Biaxial strain in the (11-20) plane and the minimum optical phonon frequency of ScInN2 (R-3m)

Calculations with PBEsol in the unnamed code show at which biaxial strain in the (11-20) plane the minimum optical phonon frequency of ScInN2 (R-3m) comes to 97.8 cm⁻¹, within 2.0 cm⁻¹. The calculations can be done at 0, +1, +2 and +3 % only.

A first run at 0 % gives 133.2 cm⁻¹.

The search started from an extreme setting. That run gave a value that was too high. All remaining settings therefore lie on one side. The next choice was +2 %, which gave 110.7 cm⁻¹.

Drawing a straight line through the last two results gives about +3.1 %. The run at +3 %, the nearest setting, yields 98.5 cm⁻¹.

This is within the tolerance, and the search ends.